From 8 crystals of space group R3m that contain phosphorus, find one with a band gap of 0.488 eV, to within 0.060 eV. Candidates are calculated singly with revTPSS in VASP 6.6.1. Each candidate's mean atomic mass is listed here:

```
candidate  mean atomic mass (u)
In2AsP                       84
Al2AsP                       40
Al2SbP                       52
Ga2SbP                       73
K4ZnAsP                      47
Al4SbAs2P                    51
Al5As4P                      47
In5Sb4P                     109
```

Among crystals of space group R3m that contain phosphorus, a higher mean atomic mass has mostly gone with a smaller band gap in earlier results, so the search uses this as a guide.

The first candidate is Al5As4P, with a band gap of 1.400 eV. To bring the value down, In2AsP is taken next, since its mean atomic mass is higher (84 u). The result is 0.147 eV. Drawing a straight line through the last two results gives a mean atomic mass of about 74 u for the target. Next, then, is Ga2SbP (73 u), with 0.000 eV. With Ga2SbP, the result moved away from the target, which the rule of thumb did not predict. Mean atomic mass is not everything, and the search continues. To bring the value up, Al2SbP is taken next, since its mean atomic mass is lower (52 u). The result is 0.530 eV. Match found. The search is complete after four runs.